At which share of Te replaced by S does the lattice parameter a of WTe2 (single layer) reach 3.17 Å? A deviation of 0.01 Å is allowed. The runs use PBEsol in GPAW. The settings at which a calculation may be performed are restricted to 0, 25, 62.5, 87.5 and 100 %.

Start at 100 %. The result is 3.15 Å.

An end setting was tried first, and the value was too low. The remaining settings all lie on one side of it. Next comes 87.5 %, which gives 3.17 Å.

The value is close enough to the target. No further runs are needed.